The task is to pick from 10 crystals that contain titanium the one whose electronic permittivity comes within 0.100 of 5.364. Calculations with PBE in VASP 6.6.1 are run for one candidate at a time.

For each candidate, the minimum direct gap has been calculated before, and we gather these values in the table below.

```
candidate   structure  minimum direct gap (eV)
BaTiSO2            Pm                     1.76
SrTi2PbO6       Fm-3m                     1.88
TiSn3O8          Immm                     1.68
Sc2TiSiO7          Cm                     4.06
Sr2ZrTiO6       Fm-3m                     2.39
Ti2GeO6            C2                     3.74
TiO2           P3_121                     3.40
Sr3Ti2SnO9     P4/mmm                     2.23
NaLaTi2O6       Fm-3m                     1.78
BaTiSO2          Pmm2                     1.45
```

For crystals that contain titanium, earlier results indicate that minimum direct gap and electronic permittivity mostly run against each other. A larger minimum direct gap tends to mean a smaller value of electronic permittivity, and we let this steer the search.

1. We start with BaTiSO2 (Pmm2), for which the calculation gives 6.412.
2. We are above the target and therefore move to a larger minimum direct gap. For Sr3Ti2SnO9, at 2.23 eV, we find 5.426.

This crystal is therefore the one we were looking for.